Screening crystals that contain hafnium for a given formation energy

This section describes a search among 11 crystals that contain hafnium for a formation energy of -3.10 eV/atom, within a tolerance of 0.10 eV/atom. Each candidate was calculated in turn with PBEsol as implemented in CP2K 2026.2. For all candidates, the mean atomic mass is already known. The values are given in the following table.

| candidate | mean atomic mass (u) |
|---|---|
| Hf3AlC2 (P6_3/mmc) | 97.7 |
| HfSn2N4 (P2_1/m) | 67.4 |
| LiHf2 (I4/mmm) | 121.3 |
| Zr2HfSe6 (Immm) | 92.8 |
| ZrHf2GeO8 (P2/m) | 54.1 |
| HfRhGe (P-62m) | 118.0 |
| CaHf2PbO6 (P4mm) | 70.0 |
| HfAu2Sn (Heusler) | 172.8 |
| Hf3AlN (Cmcm) | 115.3 |
| HfVS4 (Pc) | 59.6 |
| HfSi (NiAs type) | 103.3 |

For crystals that contain hafnium, earlier results indicate that the formation energy is mostly higher where the mean atomic mass is higher. The choice of candidates follows this trend. A first calculation for HfSi gives -0.55 eV/atom. Too high a value calls for a lower mean atomic mass. The next candidate is ZrHf2GeO8, at 54.1 u, and it gives -3.08 eV/atom. The calculation for ZrHf2GeO8 gives -3.08 eV/atom, which is close enough to -3.10 eV/atom. This took two runs in all.